Using the strain along [010] under uniaxial stress to reach a target volume per atom for ZnCo3F8 (P2/m)

The task: find the strain along [010] under uniaxial stress at which ZnCo3F8 (P2/m) has a volume per atom of 12.122 Å³, give or take 0.007 Å³. Calculations with PBE, run in VASP, will answer it. Before you choose, check which settings are available. The calculations exist only for -3, -1.5, 0, +1.5 and +3 %.

To begin, a run at +1.5 % yields 12.079 Å³. So far the value is too low. Since stretching a crystal usually gives it more volume, the next setting should lie on the side this points to, so we try +3 %. It gives 12.117 Å³. Since this lies within the tolerance, no further runs are needed.